### Among films that contain zinc, one crystal with the wanted band gap

The task is to find, among 10 films that contain zinc, one whose band gap equals 2.5 eV to within 0.1 eV. Candidates are calculated one after another with PBEsol, using the unnamed code. The following table gives the mean nearest-neighbour distance for every candidate, taken from earlier calculations.

| candidate | crystal structure | film | mean nearest-neighbour distance (Å) |
|---|---|---|---|
| ZnHg4Te4Se(11-20) | R3m | 9.0 Å | 2.6665 |
| Mg2Zn4Te3S3(010) | Cm | 6.2 Å | 2.3655 |
| ZnCuAgPt(110) | Pmm2 | 6.7 Å | 2.6000 |
| MgZn2Te3(100) | – | 11 Å, Te at the surface | 2.6237 |
| MgZn2Cd2Te5(11-20) | R3m | 8.9 Å | 2.6630 |
| K4ZnP2(11-20) | R-3m | 13.9 Å | 2.7602 |
| Ba2ZnAsN(010) | P2_1/m | 4.1 Å | 2.1729 |
| ZnGaAgSe3(010) | Cm | 10.0 Å | 2.4147 |
| ZnSnF6(10-10) | R-3 | 6.0 Å | 1.9193 |
| Zn2Cd2TeS3(11-20) | P3m1 | 10.1 Å | 2.3929 |

Earlier results for films that contain zinc show that those with a larger mean nearest-neighbour distance mostly have a smaller band gap, and this guides the choice among the candidates.

The first calculation, for MgZn2Te3(100), yields 1.9 eV.

Since the value is too low, the next candidate should have a smaller mean nearest-neighbour distance. ZnGaAgSe3(010), with 2.4147 Å, gives 1.3 eV.

Here the rule of thumb fails: ZnGaAgSe3(010) moves the result away from the target, showing that the mean nearest-neighbour distance does not tell the whole story. The search carries on. Since the value is too low, the next candidate should have a smaller mean nearest-neighbour distance. ZnSnF6(10-10), with 1.9193 Å, gives 2.5 eV.

That matches the target of 2.5 eV, so this crystal is the one being looked for.